Which of the films with (100) faces has the wanted minimum direct gap

This section describes a search among 9 films with (100) faces for a minimum direct gap of 3.91 eV, allowing 0.10 eV. Candidates are calculated one at a time with PBEsol in Quantum ESPRESSO 7.5.

As a starting point, earlier calculations supply the mean nearest-neighbour distance of each candidate, summarised below.

| candidate | crystal structure | film | mean nearest-neighbour distance (Å) |
|---|---|---|---|
| YSc4N5(100) | I4/m | 3.6 Å | 2.09 |
| MgSiO3(100) | – | 12 Å, O at the surface | 1.71 |
| SrCaTi2O6(100) | I-42m | 8.1 Å | 1.98 |
| Sr2TiSnO6(100) | I4/m | 5.6 Å | 2.00 |
| Sb2PClO(100) | P4/nmm | 3.9 Å | 2.38 |
| HfTiO4(100) | Pmn2_1 | 5.8 Å | 1.84 |
| KCdSb(100) | P4/nmm | 9.6 Å | 3.06 |
| ZrTiO4(100) | Pmn2_1 | 7.8 Å | 1.85 |
| Na3VO4(100) | I-42m | 10.0 Å | 1.91 |

The search is guided by a trend seen in earlier results for films with (100) faces, namely that those with a larger mean nearest-neighbour distance mostly have a smaller minimum direct gap.

Our first calculation is for Na3VO4(100), and the result is 2.79 eV. Too low. Following the rule of thumb, we move to a smaller mean nearest-neighbour distance and calculate MgSiO3(100) (1.71 Å), which gives 4.72 eV. A linear estimate based on the last two points places the target at a mean nearest-neighbour distance of roughly 1.79 Å. We therefore calculate HfTiO4(100), whose mean nearest-neighbour distance of 1.84 Å is closest, and obtain 4.24 eV. This is too high, so the next candidate should have a larger mean nearest-neighbour distance. We take ZrTiO4(100), with a mean nearest-neighbour distance of 1.85 Å, and obtain 3.87 eV. The result agrees with the target within the tolerance, so the search ends with this crystal.